### Screening films with (100) faces for a given minimum direct gap

Using r2SCAN in the unnamed plane-wave code, the minimum direct gap is calculated for candidates from a set of 9 films with (100) faces, one after another, until one reaches 1.4 eV within 0.1 eV.

Earlier calculations give the mean nearest-neighbour distance of each candidate, as listed in the following table.

```
candidate        crystal structure    film  mean nearest-neighbour distance (Å)
Sr3SiO(100)                   Pnma  14.1 Å                               2.6437
ScZrTaO6(100)               P4_2nm   7.2 Å                               1.9565
Ba2ZrO4(100)                I4/mmm   6.3 Å                               2.2369
ThGeO4(100)               I4_1/amd  10.9 Å                               1.8485
In2CuAsSe2(100)              I-4m2   8.4 Å                               2.5030
SrO2(100)                     Cmcm   5.2 Å                               1.8198
Ag3PSe4(100)                Pmn2_1  15.7 Å                               2.3685
ZnO(100)                  P4_2/mnm  11.0 Å                               1.9000
CuBiTeO(100)                P4/nmm  10.0 Å                               2.3590
```

In earlier results for films with (100) faces, those with a larger mean nearest-neighbour distance mostly had a smaller minimum direct gap. The search relies on this trend when choosing candidates. The calculation for ThGeO4(100), the first candidate, gives 4.4 eV. Because the last result is too high, the search moves to a crystal with a larger mean nearest-neighbour distance, namely Ag3PSe4(100) (2.3685 Å). The result is 1.3 eV. Since this result is within the tolerance of the target value, the search among the candidates is complete.